At which pressure does the lattice parameter c of Al3In2As3P2 (R3m) reach 48.4938 Å, within 0.0700 Å? Calculations with r2SCAN+D4 in the unnamed code answer this. Settings other than 0, 2, 4 and 8 GPa are not available.

Starting at 0 GPa gives 49.9142 Å.

The value so far is too high. Since pressure usually shortens the lattice parameters, the next setting is 2 GPa, which gives 49.5091 Å.

A straight line through the last two runs reaches the target at about 7.0 GPa. The nearest available setting, 8 GPa, gives 48.5172 Å.

This meets the target within the tolerance, and no further runs are needed.